# Solving for the biaxial strain in the (100) plane at which Al2Ru (Fddd) reaches a target in-plane stress

The biaxial strain in the (100) plane is varied for Al2Ru (Fddd). The aim is an in-plane stress of -4.503 GPa, with a tolerance of 0.400 GPa. The unnamed code computes each run with r2SCAN+SOC. The available settings are -1, -0.5, +0.5 and +1 %. No others can be used.

The search begins at +0.5 %. This gives 2.024 GPa. The value so far is too high. We know that more stretching needs more tensile stress. The next setting is therefore -0.5 %. It gives -2.117 GPa. Draw a straight line through the last two points. It meets the target near -1.08 %. At -1 %, the closest setting, we get -4.335 GPa. The target of -4.503 GPa is met within the tolerance. The search stops here.